Among 15 crystals of space group I4mm, the workflow seeks one with a density within 0.400 g/cm³ of 4.482 g/cm³, calculating the density with PBE in the unnamed code for one candidate at a time.

Known mean atomic mass for all candidates:

<table>
<tr><th>candidate</th><th>mean atomic mass (u)</th></tr>
<tr><td>AlOsB</td><td>76.0</td></tr>
<tr><td>W3Si</td><td>144.9</td></tr>
<tr><td>Mg2BeS3</td><td>25.6</td></tr>
<tr><td>La2SnO4</td><td>65.8</td></tr>
<tr><td>TiAl3</td><td>32.2</td></tr>
<tr><td>Be3TeSe2</td><td>52.1</td></tr>
<tr><td>GaSb</td><td>95.7</td></tr>
<tr><td>TiC</td><td>29.9</td></tr>
<tr><td>SnPb3O4</td><td>100.5</td></tr>
<tr><td>IrP</td><td>111.6</td></tr>
<tr><td>Mg3ZnC</td><td>30.1</td></tr>
<tr><td>InSb</td><td>118.3</td></tr>
<tr><td>NiPdIrWMo</td><td>127.4</td></tr>
<tr><td>TaMo2C3</td><td>68.1</td></tr>
<tr><td>GeSn3O4</td><td>61.6</td></tr>
</table>

Earlier results for crystals of space group I4mm indicate that those with a higher mean atomic mass mostly have a higher density, and the search uses this.

Run 1: La2SnO4, giving 6.265 g/cm³.

To lower the result, GeSn3O4 is tried, with a lower mean atomic mass of 61.6 u. It gives 5.672 g/cm³.

Next, with a lower mean atomic mass: Be3TeSe2 (52.1 u), giving 4.355 g/cm³.

With this crystal the target 4.482 g/cm³ is met, and the search ends after three runs.